I want to find the pressure at which the lattice parameter c of YMgScO4 (Aem2) reaches 11.1620 Å, within 0.0200 Å, using SevenNet-0 calculations in SevenNet. Runs are possible at 0, 3, 6 and 12 GPa and at no other setting.

Run 1 at 0 GPa: 11.4990 Å. So far the result is too high. I know that pressure usually shortens the lattice parameters, so the next setting to try was 6 GPa. It gave 11.3015 Å. Drawing a straight line through the last two points puts the target near 10.2 GPa. At 12 GPa, the nearest available, the result is 11.1679 Å. That matches 11.1620 Å within tolerance. Done.